The question here is which biaxial strain in the (001) plane gives Al4N3F3 (C2) a band gap of 3.61 eV, within 0.01 eV. We calculate the band gap with r2SCAN, using VASP 6.6.1. We can only run the calculations at -2, -1, 0, +1 and +2 %.

We begin with a run at −2 %, which gives 3.86 eV. I start at one end of the range, and the result is too high. This leaves settings on one side only. With 0 %, the value becomes 3.76 eV.

We fit a straight line to the last two runs and find the target at roughly +3.0 %. Running at +2 %, the nearest available setting, gives 3.61 eV. The search stops here, with three runs in total, because this value matches 3.61 eV closely enough.